The question here is at which strain along [001] under uniaxial stress the transverse strain of MnCu2SnS4 (I-42m) reaches −0.387 %, within 0.040 %. Calculations with PBEsol in VASP are used to answer it. Calculations are available only at the following settings: -1, -0.5, +0.5 and +1 %.

At −1 %, the first run gives 0.390 %. With the result too high, we can rely on a simple physical fact: a crystal that is stretched in one direction usually shrinks across it. The setting that this suggests next is +0.5 %, and it gives −0.194 %.

From a linear estimate based on the last two runs, the target should be reached near +1.00 %. The closest setting we can use is +1 %, and it yields −0.388 %. This is within the tolerance, so the search ends here after three runs.